The task is to find, among 10 crystals that contain cadmium, one with a c-axis Drude plasma energy of 7.8 eV, to within 0.2 eV. Each candidate is calculated separately with r2SCAN in the unnamed plane-wave code.

The following table collects the volume per atom of the candidates from earlier calculations.

```
candidate  structure  volume per atom (Å³)
CdSi2      CdI2 type                 19.90
CdPd         WC type                 17.26
SrCdSi         P-6m2                 27.07
LiCd2P2       I4/mmm                 21.04
La2CdCu       P4/mmm                 27.07
Ti2Cd         I4/mmm                 18.17
TiCd          P4/nmm                 18.74
NaCdSi        P4/nmm                 22.98
CdAg2           R-3m                 18.29
Zn2CdCu       P4/mmm                 14.94
```

To choose among the candidates, we use what earlier results for crystals that contain cadmium show: a larger volume per atom mostly comes with a lower c-axis Drude plasma energy. First calculated is Ti2Cd, and the result is 3.0 eV. Since the result lies below the target, we turn to a crystal with a smaller volume per atom. This is Zn2CdCu, at 14.94 Å³, and it gives 7.8 eV. This crystal is the one that was looked for, so the search ends here.